Screening crystals that contain magnesium by band gap

The question is which of these 12 crystals that contain magnesium has a band gap of 3.504 eV, within 0.200 eV. The band gap is calculated with HSE06@PBE in GPAW 26.7.0, one candidate at a time. The crystal structures were relaxed with r2SCAN beforehand, and these calculations use those geometries. The mean atomic mass is already known for every candidate and is listed below.

| candidate | structure | mean atomic mass (u) |
|---|---|---|
| MgZnCd2O4 | Pm | 47.3 |
| Mg3ZnF8 | Immm | 24.2 |
| CaMg2ZnCd2S6 | Cm | 47.6 |
| MgRh2O4 | spinel | 42.0 |
| Mg3Zn3TeSe3S2 | Pm | 58.1 |
| Mg4ZnCdO6 | Cm | 30.9 |
| MgZn3Cd4O8 | Pm | 49.9 |
| MgCdTe2 | P3m1 | 98.0 |
| CaMg3F8 | Pm-3m | 22.1 |
| MgHfAl2O6 | P4/mmm | 35.3 |
| Mg2As2O7 | C2/m | 28.2 |
| MgZnO2 | Imma | 30.4 |

The choice follows a trend seen in earlier results for crystals that contain magnesium: those with a higher mean atomic mass mostly have a smaller band gap.

The first candidate is MgZnO2, with a band gap of 3.744 eV. The last result lies above the target. Going to a higher mean atomic mass, the choice is Mg4ZnCdO6 with 30.9 u, giving 3.414 eV. With this result inside the tolerance, the search is complete after two runs.